Which of 16 crystals that contain tellurium has a volume per atom of 34.31 Å³ within 0.50 Å³? To answer this, the volume per atom was calculated candidate by candidate using r2SCAN in the unnamed plane-wave code.

Each candidate is listed below with its mean atomic mass, which was available before the search.

\begin{tabular}{lrr}
\hline
candidate & structure & mean atomic mass (u) \\
\hline
Zn2TeSe & Cm & 84 \\
ZnBeTeSe & P1 & 70 \\
ZnCd2TeSe2 & Cm & 96 \\
MgZnTe2 & P4/mmm & 86 \\
Pb5Te3Se2 & R-3m & 158 \\
Ag2Te & P2\_1/c & 114 \\
Y2BeAs2Te & P-6m2 & 77 \\
Cd3Hg3Te2SeS3 & P31m & 114 \\
GeBi2Te3Se & Imm2 & 136 \\
Cd4Te3Se & P-43m & 114 \\
La2NiSiTe6 & P4/mmm & 113 \\
InAuTe2 & R3m & 142 \\
Zn3TeS2 & I-4m2 & 65 \\
BeCu2GeTeSe3 & P1 & 72 \\
HgPbTe2 & R3m & 166 \\
Zn2Cd2Te3Se & P3m1 & 102 \\
\hline
\end{tabular}

The choice of candidates relied on earlier results for crystals that contain tellurium, in which the volume per atom is mostly larger where the mean atomic mass is higher.

Starting with MgZnTe2, the volume per atom comes out as 25.00 Å³. Too low. Moving to a higher mean atomic mass, the next candidate is InAuTe2 (142 u), which yields 34.07 Å³. This crystal is the one sought, and the search ends after two runs.